Using PBEsol in VASP, we calculate the maximum zone-centre phonon frequency without LO shift of 8 crystals that contain mercury one at a time until we find one that reaches 181.2 cm⁻¹ within 20.0 cm⁻¹.

We already know the mean atomic mass of all the candidates, and it is given in the following table.

| candidate | mean atomic mass (u) |
|---|---|
| HgSn2C3N6 (C2/m) | 46.51 |
| HgSn2 (fluorite) | 146.00 |
| HgPb (WC type) | 203.89 |
| Ag2HgI4 (P-42m) | 131.99 |
| HgPt3O6 (Cmmm) | 88.18 |
| ZnCd3HgTe5 (Cm) | 124.12 |
| Hg4TeSe2S (P4/mmm) | 140.00 |
| MgHgS2 (P3m1) | 72.25 |

Earlier results for crystals that contain mercury show that those with a higher mean atomic mass mostly have a lower maximum zone-centre phonon frequency without LO shift, and this guides our choice among the candidates.

1. Our first choice is Ag2HgI4, for which we obtain 125.3 cm⁻¹.
2. Since the value is too low, the search turns to a lower mean atomic mass, choosing ZnCd3HgTe5 (124.12 u). It gives 175.7 cm⁻¹.

With this result inside the tolerance, we have found the crystal we were looking for.